### A target electron affinity among films with (110) faces

The aim is to find which of 9 films with (110) faces has an electron affinity of 1.401 eV, within 0.090 eV. The electron affinity is calculated for one candidate at a time with PBEsol in GPAW. Before these calculations, the structures were relaxed with a different method, r2SCAN.

Earlier calculations give the following values of band gap for the candidates.

```
candidate	crystal structure	film	band gap (eV)
Cd2Sn3O8(110)	C2/m	10.9 Å	1.06
LiSi2N3(110)	Cmc2_1	9.2 Å	3.63
NaI(110)	rock salt	11.3 Å	3.09
SrMgSe2(110)	P4/mmm	11.8 Å	1.07
ZnTe(110)	zinc blende	17.5 Å	1.53
TiRuTe(110)	half-Heusler	10.7 Å	0.28
Li3ICl2(110)	I4/mmm	13.7 Å	4.81
MgPb2Te2Se(110)	I4mm	9.4 Å	0.70
Na2Se(110)	antifluorite	9.7 Å	2.05
```

Among films with (110) faces, a larger band gap has mostly come with a smaller electron affinity in earlier results. The search used this to decide which candidate to try. For the first candidate, TiRuTe(110), the result is 3.837 eV. Too high, so a crystal with a larger band gap is tried: NaI(110), at 3.09 eV, which gives 2.530 eV. The value lies above the target. The next candidate, Li3ICl2(110), has a larger band gap of 4.81 eV and gives 1.389 eV. This crystal meets the target within the tolerance, which ended the search after three runs.